Finding the biaxial strain in the (001) plane that gives a target volume per atom for TiMoS4 (P2/m)

Calculations with LDA in CP2K were used to find the biaxial strain in the (001) plane at which the volume per atom of TiMoS4 (P2/m) is 18.14 Å³, within 0.04 Å³. The setting can only take the values 0, +1, +2 and +3 %.

First run, at 0 %: 17.34 Å³. Current result: too low. Stretching a crystal usually gives it more volume, so the correction points one way, and +2 % is the next run. It gives 17.87 Å³. A straight line through the last two runs hits the target at about +3.0 %. The nearest available setting is +3 %, which gives 18.13 Å³. This meets the target within the tolerance. Total: three runs.